Among 10 crystals that contain molybdenum, one is wanted with a density of 5.45 g/cm³, give or take 0.20 g/cm³. The density comes from SevenNet-0 calculations in SevenNet, run for one candidate at a time. The mean atomic mass of each candidate is already known and listed below.

| candidate | mean atomic mass (u) |
|---|---|
| MoP2 (C2/m) | 52.6 |
| Ti3Mo2 (R-3m) | 67.1 |
| ReMoTe2S2 (Imm2) | 100.2 |
| MoB4 (Immm) | 27.8 |
| TiMoN2 (P-3m1) | 43.0 |
| Nb3Pt2Mo3 (R32) | 119.6 |
| Al2WMoN4 (P3m1) | 48.7 |
| VMoSi4 (C2/m) | 43.2 |
| Co3IrMo4 (Pmm2) | 94.1 |
| NbMo2CN2 (P3m1) | 54.1 |

As a guide, earlier results show that crystals that contain molybdenum with a higher mean atomic mass mostly have a higher density.

1. First up is Ti3Mo2, with a result of 6.93 g/cm³.
2. That is too high, so the next candidate has a lower mean atomic mass: Al2WMoN4, with 48.7 u. It gives 6.96 g/cm³.
3. Against the rule of thumb, Al2WMoN4 ends up further from the target. Clearly the mean atomic mass is not the only thing that matters here, so the search continues. To bring the value down, a crystal with a lower mean atomic mass is needed. MoB4, with a mean atomic mass of 27.8 u, gives 5.30 g/cm³.

That is close enough to 5.45 g/cm³, which makes this the crystal the search was after.